The target was a change in volume per atom of -0.5 %, with a tolerance of 0.1 %, and the candidates were 8 point defects in crystals that contain molybdenum. Each run used rev-vdW-DF2 in VASP and covered a single candidate.

The table below lists the distance to the site's neighbours of each candidate, taken from earlier calculations.

| candidate | crystal structure | defect | mean distance to neighbours (Å) |
|---|---|---|---|
| Mo4Te5Se3 | Pm | Br-doped, cell of 24 atoms | 2.64 |
| TaMoTe2Se2 | P-6m2 | 12.5% P | 2.46 |
| Mo4Te7Se | P3m1 | In-doped, cell of 36 atoms | 2.96 |
| WMoTeSe3 | P3m1 | Br-doped, cell of 24 atoms | 2.64 |
| Mo4Se5S3 | P3m1 | W-doped, cell of 36 atoms | 2.48 |
| TaMoS4 | P-6m2 | I-doped, cell of 24 atoms | 2.76 |
| TaMoSe3S | P3m1 | As-doped, cell of 24 atoms | 2.56 |
| WMoS4 | P-6m2 | 6.25% Cl | 2.53 |

The choice was guided by earlier results for point defects in crystals that contain molybdenum: among them, a larger distance to the site's neighbours mostly came with a larger change in volume per atom. The first candidate was Br-doped Mo4Te5Se3, whose change in volume per atom came out as 0.5 %. Since the last result was too high, a candidate with a smaller distance to the site's neighbours was taken. For W-doped Mo4Se5S3 (2.48 Å), 0.1 % was obtained. Being too high, the result led to the choice of TaMoTe2Se2 with 12.5% P, a crystal with a smaller distance to the site's neighbours of 2.46 Å, which yielded -1.4 %. The search was closed after three runs. Based on what had been computed and on the rule that steered the choice of candidates, a distance to the site's neighbours between 2.46 Å and 2.48 Å was expected for the wanted crystal. No untried candidate fell between those bounds. The result nearest to the goal was 0.1 %, obtained for W-doped Mo4Se5S3.